Using the unnamed code with r2SCAN, candidates from 15 crystals that contain germanium are calculated one by one until one has a minimum optical phonon frequency of 42.1 cm⁻¹ within 5.0 cm⁻¹. The bulk modulus of each candidate is known from earlier calculations, as listed below.

```
candidate           bulk modulus (GPa)
NbWSi3Ge (P4mm)                    196
Sc2Ge (P6_3/mmc)                    86
NbGe2 (I4/mmm)                     151
Mg2SiGeO6 (R3)                     199
ZrGeTe (P4/nmm)                     41
Ge2N2O (Cmc2_1)                     85
Co4SiGe3 (R3)                      190
PdSiGe (I-4m2)                     109
RuWGe2 (Heusler)                   221
HfTiSi2Ge2 (F222)                  132
Li2GeSe3 (Cm)                       23
MoSiGe (P4/nmm)                    193
RbGe2AsBr2 (P-6m2)                  34
ZrGeO4 (Cmmm)                      230
Y2SiGeO7 (Cm)                      138
```

Guiding the choice is a trend from earlier results for crystals that contain germanium: those with a higher bulk modulus mostly have a higher minimum optical phonon frequency. A first calculation, for Li2GeSe3, returns 33.9 cm⁻¹. That is too low, so a crystal with a higher bulk modulus is next: RbGe2AsBr2, whose bulk modulus is 34 GPa. It gives 45.0 cm⁻¹. This crystal is the one sought, matching 42.1 cm⁻¹. The search ends after two runs.